We look for the share of As replaced by Sb that brings the Poisson's ratio of BAs (zinc blende) to 0.1825 (tolerance 0.0020), calculating with PBEsol in VASP 6.6.1. The choice is limited to 0, 33.3, 66.7, 83.3 and 100 %. Settings in between can't be run.

The first run, at 66.7 %, gives 0.1735. The value is below the target. To see which way the setting acts, we try 0 % and get 0.1516. The linear estimate from the last two runs is about 94 %. The closest available setting is 100 %, and it gives 0.1819. That is within the tolerance, so the search stops here.